### Crystals that contain calcium with a chosen mean nearest-neighbour distance

Using MACE 0.3.16 with MACE-MPA-0, the mean nearest-neighbour distance is calculated for one of 14 crystals that contain calcium after another, until one comes within 0.0400 Å of 1.5257 Å.

The mean atomic mass of each candidate is already known and listed below.

```
candidate     structure  mean atomic mass (u)
BaCa2PbBiSbS       I4mm                112.50
CaZr2PbO6          Cmmm                 52.57
Ca2ZrTiO6          Amm2                 31.52
SrCaGe2O6          Pmma                 36.90
CaMnSi           P4/nmm                 41.03
CaGa2CdPd        P4/nmm                 79.67
CaTaB4C4           P4/m                 31.23
Ca2Cr2O5           Pbam                 29.35
Ca3HfCrO7          I4mm                 38.56
SrCaTi2O6          Pmm2                 31.94
SrCaHfSnO6         Pmmm                 52.09
CaZrAs2            R-3m                 70.29
CaCO3              Ama2                 20.02
SrCaFe4As4         Cmmm                 65.08
```

Among crystals that contain calcium, a higher mean atomic mass has mostly gone with a larger mean nearest-neighbour distance in earlier results. That is a useful guide for picking the next candidate.

First up is SrCaHfSnO6, with a result of 2.2164 Å. That is too high, so the next candidate has a lower mean atomic mass: CaCO3, with 20.02 u. It gives 1.5083 Å. CaCO3 meets the target with 1.5083 Å, after two runs in all.